Consider Ba2TiSnO6 (Pmm2). Calculations with PBE in VASP 6.6.1 are used to find the pressure at which its minimum direct gap equals 2.7 eV, to within 0.1 eV. In this exercise the calculations can be carried out only at the settings 0, 3, 6 and 9 GPa, so the answer must be chosen from among these values.

A first calculation at 0 GPa yields 2.2 eV. With the first setting taken from one end of the range, the value it gives is too low, and so the search can only continue in one direction. Moving on to 3 GPa, we obtain 2.4 eV. Since the last step helped but fell short, we go on to 6 GPa, which gives 2.5 eV. The last step went the right way but not far enough, so we continue further to 9 GPa. This gives 2.7 eV. This is within the tolerance of the target, so the search ends here.

The table below lists all the runs described above, in the order in which they were made.

```
pressure (GPa)	minimum direct gap (eV)
0	2.2
3	2.4
6	2.5
9	2.7
```